**Selection of crystals that contain arsenic with a given minimum optical phonon frequency**

The aim is to find, among 8 crystals that contain arsenic, one with a minimum optical phonon frequency of 16.04 cm⁻¹ within 2.00 cm⁻¹. Candidates are calculated one after the other with PBE in VASP. For each candidate, the volume per atom from earlier calculations is given in the table.

| candidate | structure | volume per atom (Å³) |
|---|---|---|
| Ga5Sb4As | I-4m2 | 28.7 |
| Al4SbAs3 | Amm2 | 25.2 |
| RuSbAs | Pmn2_1 | 19.5 |
| Al8AsP7 | Pmm2 | 21.2 |
| AlGa6As5P2 | Cm | 22.8 |
| CsHg4As3 | P4/mmm | 29.3 |
| Al4Sb2AsP | P-42m | 26.0 |
| Al2Ga3As5 | I-4m2 | 23.7 |

Since earlier results for crystals that contain arsenic mostly pair a larger volume per atom with a lower minimum optical phonon frequency, the candidates are chosen accordingly.

The first candidate is Al8AsP7, with a minimum optical phonon frequency of 85.44 cm⁻¹.

Being above the target, this calls for a larger volume per atom. CsHg4As3, at 29.3 Å³, gives 16.49 cm⁻¹.

This result lies within the tolerance, so this crystal is the one looked for.